The task is to find the biaxial strain in the (001) plane at which ZrHfO4 (I4_1/a) has a band gap of 4.020 eV, within 0.010 eV. Each trial is a PBEsol calculation in VASP 6.6.1. The settings at which a run can be made are -1, -0.5, 0, +0.5 and +1 %, and none besides.

Starting at -0.5 %, the result is 4.265 eV.

Since the result is too high and its trend is not yet known, a second calculation is carried out at 0 %, giving 4.226 eV.

The direction was correct but the distance too small, so +1 % comes next, giving 4.015 eV.

The value is now close enough to 4.020 eV, and no further runs are needed.